The question is which of 12 crystals of space group Pm that contain bismuth has a mean nearest-neighbour distance of 2.829 Å, within 0.020 Å. I calculated the mean nearest-neighbour distance with PBEsol in GPAW, one candidate at a time.

The mean atomic mass is already known for every candidate:

| candidate | mean atomic mass (u) |
|---|---|
| InAg7AuBi | 127.59 |
| Zr4GeBi7 | 158.37 |
| CuAg5Bi2 | 127.61 |
| Bi3As5Te6 | 126.22 |
| Bi3Sb | 187.17 |
| Al2In2BiP3 | 73.19 |
| NiCu4AgBi2 | 104.84 |
| CuAuBi2S4 | 100.84 |
| AlGa2InBi2As2 | 106.13 |
| TaNbBi2O8 | 68.32 |
| InAg9AuBi | 124.30 |
| VMnBi2Br2 | 113.94 |

Among crystals of space group Pm that contain bismuth, the earlier data show mean atomic mass and mean nearest-neighbour distance mostly rising together: a higher mean atomic mass usually means a larger mean nearest-neighbour distance. The choice of candidates follows that.

AlGa2InBi2As2 comes first, at 2.559 Å. Too low means going to a higher mean atomic mass. For CuAg5Bi2 (mean atomic mass 127.61 u) the result is 2.824 Å. This one meets the target of 2.829 Å, so the search ends here after two runs.